The aim here is to find, among 12 films with (11-20) faces that contain tellurium, one with an ionisation energy of 5.15 eV to within 0.04 eV. Each candidate is calculated in turn using r2SCAN+rVV10 in the unnamed code.

For reference, the following table lists the mean nearest-neighbour distance of each candidate, taken from earlier calculations.

| candidate | crystal structure | film | mean nearest-neighbour distance (Å) |
|---|---|---|---|
| MgZn2Te3(11-20) | P3m1 | 6.7 Å | 2.619 |
| ZnInAsTe(11-20) | R3m | 10.7 Å | 2.518 |
| ZnTe(11-20) | P6_422 | 11.4 Å | 2.612 |
| Pb5Te3Se2(11-20) | R-3m | 8.9 Å | 2.957 |
| HgZnTe2(11-20) | R3m | 9.0 Å | 2.647 |
| Zn4TeSe2S(11-20) | P3m1 | 10.0 Å | 2.384 |
| BeCdTeSe(11-20) | P3m1 | 12.5 Å | 2.356 |
| CdPbTe2(11-20) | R-3m | 4.5 Å | 2.850 |
| Tl5Bi3Sb2Te10(11-20) | – | 11 Å, Sb at the surface | 3.083 |
| Sc2Tl5Bi3Te10(11-20) | – | 11 Å, Sc at the surface | 3.018 |
| TlBiTe2(11-20) | – | 11 Å, Bi at the surface | 3.109 |
| Lu2Tl5Bi3Te10(11-20) | – | 11 Å, Lu at the surface | 3.058 |

For films with (11-20) faces that contain tellurium, a larger mean nearest-neighbour distance has mostly gone along with a lower ionisation energy in earlier results. That trend guides which candidate to try. The search opens with Zn4TeSe2S(11-20), and its ionisation energy is 5.62 eV. That is too high, so we turn to a crystal with a larger mean nearest-neighbour distance: HgZnTe2(11-20), whose mean nearest-neighbour distance is 2.647 Å. It gives 5.32 eV. From a linear estimate based on the last two results, the target lies at a mean nearest-neighbour distance of about 2.796 Å. Among those left, CdPbTe2(11-20) is nearest (2.850 Å) and gives 5.16 eV. That settles it: this is the crystal the search set out to find.